## Finding a target minimum direct gap among crystals that contain aluminium

The question is which of 8 crystals that contain aluminium comes within 0.1 eV of a minimum direct gap of 3.5 eV. Calculations with optB88-vdW in CP2K check one candidate at a time. These calculations use structures relaxed earlier with PBE.

The following list shows the mean atomic mass, known for all candidates.

```
candidate  structure  mean atomic mass (u)
Al5AgS8        F-43m                 35.66
LuZnAlC2       P-4m2                 58.27
AlGaBN3         P3m1                 24.92
Al2GaBN4          Pm                 23.82
Al2GaB2N5        R3m                 21.53
Sc5Al3N8        P2/m                 26.11
InAlN2           R3m                 42.45
AlPO4         P3_121                 20.33
```

Earlier results for crystals that contain aluminium show a trend: as the mean atomic mass grows, the minimum direct gap mostly falls. This trend steers the choice of the next candidate.

The candidate AlPO4 goes first and gives 5.7 eV. That is too high, so the next candidate has a higher mean atomic mass: Al5AgS8, at 35.66 u. It gives 1.4 eV. From a straight line through the last two points, the target falls at a mean atomic mass of about 28.17 u. We take Sc5Al3N8 (26.11 u), the nearest one left, and get 0.6 eV. The result for Sc5Al3N8 moves away from the target, against the rule of thumb, so the mean atomic mass does not decide everything. Since the value is too low, we choose Al2GaB2N5, whose mean atomic mass is lower at 21.53 u. Its result is 3.5 eV. That is within the tolerance, so this crystal is the one sought. The search stops here.